# Setting the strain normal to the plane of InAs (wurtzite) by variation of biaxial strain in the (0001) plane

For InAs (wurtzite), the biaxial strain in the (0001) plane is varied until the strain normal to the plane comes to -0.9 % within 0.2 %. Method: PBE, program: VASP 6.6.1. Runs are possible only at the following settings: -3, -1.5, +1.5 and +3 %.

A first run at -1.5 % gives 0.8 %. The value so far is too high. Since a crystal that is stretched in a plane usually gets thinner across it, the next setting was taken on the side this indicates: +1.5 %, which gave -0.8 %. The value is within the tolerance, and the search was stopped here, after two runs.